Among 12 crystals that contain cadmium, which one has an effective hole mass of 0.248 mₑ, to within 0.010 mₑ? Candidates are calculated one after the other with LDA in VASP. Prior to these calculations, all structures were relaxed with r2SCAN. The table below lists the previously calculated minimum direct gap for each of the candidates.

```
candidate      structure  minimum direct gap (eV)
ZnCd7Se8            P3m1                     0.35
BeCd4Te3Se2           Cm                     0.43
MgCd7Se8            P3m1                     0.50
CaMg2ZnCd2Se6         Cm                     1.30
ZnCd2Te2Se          Imm2                     0.35
BeCdSeS             Pmm2                     1.37
MgCd2HgSe4            Cm                     0.39
Ba2CdSe2F2         P-4m2                     1.68
Cd5Te4Se           I-4m2                     0.35
MgCdSeS             Pmm2                     1.42
Cd8Te7Se            Pmm2                     0.33
Cd2SiSnP4            I-4                     0.99
```

In earlier results for crystals that contain cadmium, those with a larger minimum direct gap have mostly shown a larger effective hole mass. The search makes use of this relation when selecting candidates.

Starting with MgCd2HgSe4, the result obtained is 0.183 mₑ. The value lies below the target. The search therefore moves to MgCd7Se8, whose minimum direct gap of 0.50 eV is larger, and obtains 0.184 mₑ. As the result is too low, a candidate with a larger minimum direct gap is taken next. For Cd2SiSnP4 (0.99 eV), the calculation gives 0.246 mₑ. This crystal meets the criterion, and no further candidates need to be examined.